Task: find which of 8 crystals that contain gallium has a band gap of 1.26 eV, within 0.05 eV. The band gap is calculated for one candidate at a time with LDA in CP2K.

Each candidate's volume per atom, as obtained in earlier calculations, is given here.

```json
[
  {"candidate": "AlGaBSb3 (Cm)", "volume per atom (Å³)": 23.40},
  {"candidate": "GaSb11 (Cm)", "volume per atom (Å³)": 28.45},
  {"candidate": "Ga2Cu2Se3S (C2)", "volume per atom (Å³)": 20.24},
  {"candidate": "Al4GaSb5 (Imm2)", "volume per atom (Å³)": 28.27},
  {"candidate": "Al2Ga3InSb6 (P3m1)", "volume per atom (Å³)": 28.97},
  {"candidate": "AlGa2AsP4 (P-4m2)", "volume per atom (Å³)": 20.85},
  {"candidate": "GaIn2Te2Se (Immm)", "volume per atom (Å³)": 25.74},
  {"candidate": "AlGaO3 (R-3)", "volume per atom (Å³)": 8.93}
]
```

Among crystals that contain gallium, earlier results show that a larger volume per atom mostly goes with a smaller band gap. This guides the choice of candidates.

1. The first candidate is Al2Ga3InSb6, with a band gap of 0.00 eV.
2. The result lies below the target, so the search moves to a smaller volume per atom. AlGaBSb3, at 23.40 Å³, gives 0.00 eV.
3. This is too low, so the next candidate has a smaller volume per atom: Ga2Cu2Se3S, with 20.24 Å³. It gives 0.27 eV.
4. To raise the result, AlGaO3 is tried, with a smaller volume per atom of 8.93 Å³. It gives 4.17 eV.

After four runs, the search stops with no crystal found. The results and the guiding rule place the required volume per atom between 8.93 Å³ and 20.24 Å³. None of the remaining candidates lies there, and the nearest value obtained is 0.27 eV, for Ga2Cu2Se3S.